Which of 10 crystals of space group Cm has a minimum direct gap of 0.86 eV, within 0.04 eV? We calculate the minimum direct gap with PBE+D3(BJ) in VASP, one candidate at a time. For each candidate, the mean nearest-neighbour distance is already known from earlier calculations. The values are collected in the following table.

<table>
<tr><th>candidate</th><th>mean nearest-neighbour distance (Å)</th></tr>
<tr><td>AlB3PN3</td><td>1.5479</td></tr>
<tr><td>GaB5P2N4</td><td>1.5719</td></tr>
<tr><td>GaIn3S4</td><td>2.4557</td></tr>
<tr><td>Al2BAsN4</td><td>1.7622</td></tr>
<tr><td>ZnSn7O8</td><td>2.1645</td></tr>
<tr><td>AlB2PN2</td><td>1.5909</td></tr>
<tr><td>PtSn2Se4S2</td><td>2.5507</td></tr>
<tr><td>Mo3Te2S4</td><td>2.4668</td></tr>
<tr><td>Al2TeSe</td><td>2.5225</td></tr>
<tr><td>WMo2Se2S4</td><td>2.4261</td></tr>
</table>

We can use what earlier results tell us about crystals of space group Cm. In these, the ones with a larger mean nearest-neighbour distance mostly have a smaller minimum direct gap, and this steers the search.

The first candidate is Al2TeSe, and its minimum direct gap comes out at 1.08 eV. The value lies above the target, so we turn to PtSn2Se4S2, whose mean nearest-neighbour distance of 2.5507 Å is larger. It comes out at 0.89 eV. This is the crystal that meets the target, found after two runs.